Among 10 crystals of space group Imm2 that contain lead, one with a net spin moment per atom of 0.07 μB, within 0.01 μB, was sought. Candidates were calculated one after another with PBE in VASP.

For reference, the candidates' volumes per atom from earlier calculations were as follows.

```
candidate	volume per atom (Å³)
BaMnPbBi	33.02
Cr4CoRu3Pb4	18.94
SrRu2PbO6	12.56
CaRu2PbO6	12.18
Al2GaNi2Pb5	24.47
BaRu2PbO6	13.03
Mn9Pd2Pb	14.31
Ca3Co3Sn2Pb	21.61
CaMnPb	25.56
Ca3FeCu2Pb3	23.95
```

The search drew on earlier results for crystals of space group Imm2 that contain lead, in which a larger volume per atom mostly coincided with a smaller net spin moment per atom.

The search began with BaMnPbBi, which gave 0.02 μB. Below target, so the search moved to a smaller volume per atom: CaMnPb (25.56 Å³) gave 0.00 μB. The rule of thumb failed for CaMnPb, whose result lay further from the target. The volume per atom was therefore not the whole story, and the search proceeded. Since the value fell short of the target, Ca3Co3Sn2Pb was chosen for its smaller volume per atom of 21.61 Å³. Its result was 0.07 μB. This was the crystal sought, and the search for 0.07 μB ended after three runs.